**Finding the biaxial strain in its plane that gives CaZnCl4 (single layer) the wanted band gap**

The goal is a band gap of 3.81 eV for CaZnCl4 (single layer), with a tolerance of 0.01 eV, and the setting we vary is the biaxial strain in its plane. Each run is a PBE calculation in VASP. Runs exist for 0, +0.75, +1.5 and +3 %. Those are the only settings we can pick from.

Our first setting is +1.5 %, and it gives 3.95 eV.
The result is too high. To find out which direction helps, we make a second run at 0 %, which comes out at 4.08 eV.
Using a straight line through the two latest runs, we'd expect the target at about +3.12 %. We run the nearest setting, +3 %, and get 3.81 eV.
That is within the tolerance, so the search ends here, after three runs.

To keep track, the table below lists every run so far in the order it was carried out.

| strain (%) | band gap (eV) |
|---|---|
| 1.5 | 3.95 |
| 0 | 4.08 |
| 3 | 3.81 |